Among 14 films that contain magnesium, we looked for a band gap of 1.36 eV, within 0.10 eV. The band gap was computed with PBE in the unnamed code for one candidate at a time. The candidates and their mean nearest-neighbour distance, taken from earlier calculations, are given below.

| candidate | crystal structure | film | mean nearest-neighbour distance (Å) |
|---|---|---|---|
| MgIn3Ag2(10-10) | – | 10 Å, Ag at the surface | 2.85 |
| Mg4SiGe(101) | P4/mmm | 14.5 Å | 2.73 |
| Mg2Cd2TeSe3(11-20) | P3m1 | 8.8 Å | 2.61 |
| SrMgO2(001) | Pnma | 11.4 Å | 2.10 |
| MgGeP2(010) | Pna2_1 | 8.2 Å | 2.35 |
| MgGeO3(0001) | R-3 | 18.6 Å | 1.92 |
| MgZnCdO3(11-20) | P3m1 | 9.4 Å | 2.03 |
| Mg6Te2SeS3(10-10) | P31m | 6.4 Å | 2.48 |
| MgTiTlAg(110) | F-43m | 4.8 Å | 2.80 |
| MgSe(110) | rock salt | 9.7 Å | 2.66 |
| MgWO4(010) | P2/c | 11.5 Å | 1.87 |
| Mg3ZnO4(11-20) | R-3m | 6.0 Å | 2.01 |
| Mg2PdPt(010) | C2/m | 7.5 Å | 2.67 |
| Mg2ZnCdO4(010) | Amm2 | 16.0 Å | 1.99 |

Among films that contain magnesium, a larger mean nearest-neighbour distance mostly goes with a smaller band gap, according to earlier results. This trend guided the search.

The first calculation, for MgTiTlAg(110), gives 0.00 eV. The result falls short of the target. MgGeP2(010), with its smaller mean nearest-neighbour distance of 2.35 Å, gives 1.40 eV. This is the crystal that was sought.